### Determination of the biaxial strain in the (001) plane that yields a prescribed quasiparticle mass enhancement in CoPd (Pmma)

The aim is a quasiparticle mass enhancement of 3.97 for CoPd (Pmma), with a tolerance of 0.09. The required biaxial strain in the (001) plane is located by a series of PBEsol+DMFT calculations in w2dynamics. The geometries used here had been obtained beforehand by relaxation with PBEsol. The DMFT results are for the paramagnetic state at 600 K. The settings considered here are restricted to -3, -1.5, 0 and +1.5 %.

A first calculation at 0 % gives 4.84. The value is too high. To determine which way the setting should be changed, a further run is performed at -3 %, which gives 4.03. The result is therefore sufficiently close to the target of 3.97, and no further runs were needed.